## Selecting among crystals of space group Pm-3m by density

Among 12 crystals of space group Pm-3m, the one with a density of 3.964 g/cm³, within 0.200 g/cm³, was sought by calculating one candidate after another with r2SCAN in the unnamed plane-wave code.

For every candidate, the table below gives the mean atomic mass, which was known beforehand.

| candidate | mean atomic mass (u) |
|---|---|
| CdPb3Te4 | 155.55 |
| Sb | 121.76 |
| ZrTi3N4 | 36.36 |
| Sc3AlO | 35.57 |
| Ca3ZnO | 40.32 |
| YIn3N4 | 61.17 |
| CaZn3F8 | 32.35 |
| Sn3PbS4 | 86.45 |
| Zr4AsN3 | 60.23 |
| VBe3O4 | 17.75 |
| Ga4P3N | 48.23 |
| Y4BiSb3 | 116.24 |

The choice of candidates was guided by a trend seen earlier for crystals of space group Pm-3m: where the mean atomic mass is higher, the density is mostly higher as well.

The first calculation, for Zr4AsN3, gives a density of 6.981 g/cm³. Being too high, the result leads to VBe3O4, a candidate with a lower mean atomic mass of 17.75 u. Its calculation gives 3.982 g/cm³. That matches 3.964 g/cm³ within the tolerance, so this crystal is the one being looked for.